A density of states near the Fermi level of 0.588 states/eV per atom, within 0.020 states/eV per atom, is sought among 10 films that contain silicon. Candidates are calculated one after another with PBE in GPAW.

The mean nearest-neighbour distance of every candidate is known from earlier calculations. It is listed in the following table.

\begin{tabular}{lrrr}
\hline
candidate & crystal structure & film & mean nearest-neighbour distance (Å) \\
\hline
TiTaSiGe(010) & Cm & 7.1 Å & 2.52 \\
TiMoSi2(100) & – & 8 Å, Ti at the surface & 2.45 \\
TaWSi2Ge2(100) & C2/m & 4.1 Å & 2.57 \\
LaRhSi3(100) & I4mm & 8.6 Å & 2.54 \\
WSiC2(11-20) & R3m & 7.8 Å & 1.90 \\
PdSi(100) & Pnma & 5.6 Å & 2.42 \\
TaIrSi(010) & Pnma & 7.6 Å & 2.48 \\
Si5C(11-20) & P3m1 & 5.4 Å & 2.12 \\
Si4C(110) & C2/m & 9.5 Å & 2.12 \\
AlNi3Si2(001) & – & 8 Å, Al at the surface & 2.29 \\
\hline
\end{tabular}

Earlier results for films that contain silicon suggest a rule. A larger mean nearest-neighbour distance mostly comes with a higher density of states near the Fermi level. Candidates were chosen with this in mind. Si5C(11-20) is calculated first. Its density of states near the Fermi level comes out as 0.276 states/eV per atom. The result is too low. The next crystal, TiMoSi2(100), has a larger mean nearest-neighbour distance of 2.45 Å. It yields 0.741 states/eV per atom. A straight line through the two latest results points to a mean nearest-neighbour distance near 2.34 Å. AlNi3Si2(001) has a mean nearest-neighbour distance of 2.29 Å, the closest among those left. The result is 0.413 states/eV per atom. By a linear estimate, the target lies at a mean nearest-neighbour distance of about 2.38 Å. The nearest candidate left is PdSi(100) (2.42 Å). It gives 0.480 states/eV per atom. Of the values computed in four runs, the one for PdSi(100) (0.480 states/eV per atom) came closest. By those results and the search rule, the wanted crystal should have a mean nearest-neighbour distance between 2.42 Å and 2.45 Å. No untried candidate falls there, so the search ends without a result.